Screening crystals that contain sulfur for a target effective hole mass

I was looking for one among 9 crystals that contain sulfur with an effective hole mass of 1.021 mₑ, to within 0.030 mₑ. Each candidate was calculated in turn in SIESTA using AM05. Before these runs, the structures had already been relaxed with PBEsol.

Earlier calculations had given the band gap for every candidate, listed below.

| candidate | structure | band gap (eV) |
|---|---|---|
| In2Se2S | P1 | 1.21 |
| In4Se5S | P1 | 1.08 |
| MgTiIn2S6 | R3 | 0.93 |
| MgTiBi2S6 | R3 | 0.79 |
| Zn5Te2Se2S | R3m | 0.62 |
| Zn4TeSe2S | P3m1 | 0.49 |
| SiS2 | I-42d | 2.87 |
| Mg8Hg4TeSe4S7 | P3m1 | 0.85 |
| SnS2 | I-42d | 1.92 |

I relied on a trend seen in earlier results for crystals that contain sulfur: a larger band gap mostly came with a larger effective hole mass. The first candidate was MgTiBi2S6, and its effective hole mass came out as 0.665 mₑ. Since the value was too low, I went for In2Se2S, with a larger band gap of 1.21 eV. It came out at 0.396 mₑ. The step to In2Se2S led away from the target, against expectation, so the band gap did not tell the whole story. The search continued. Since the value was too low, I went for SnS2, with a larger band gap of 1.92 eV. It came out at 0.598 mₑ. The result fell short, so the next pick was SiS2, which has a larger band gap (2.87 eV). That gave 1.022 mₑ. Since that was close enough to 1.021 mₑ, this crystal was the one sought.